**Setting the mean nearest-neighbour distance of Mg3PbS4 (R3m) by variation of pressure**

For Mg3PbS4 (R3m), the pressure is varied until the mean nearest-neighbour distance comes to 2.4288 Å within 0.0040 Å. Method: PBEsol, program: VASP. Only the settings 0, 1.5, 3, 4.5 and 6 GPa are available for calculation.

Run 1, at 0 GPa: 2.4908 Å. The value so far is too high. Since pressure usually brings the atoms closer together, the next setting was taken on the side this indicates: 1.5 GPa, which gave 2.4684 Å. A straight line through the last two runs reaches the target at about 4.2 GPa. The nearest available setting, 4.5 GPa, gives 2.4301 Å. This meets the target of 2.4288 Å within the tolerance. No further runs were made.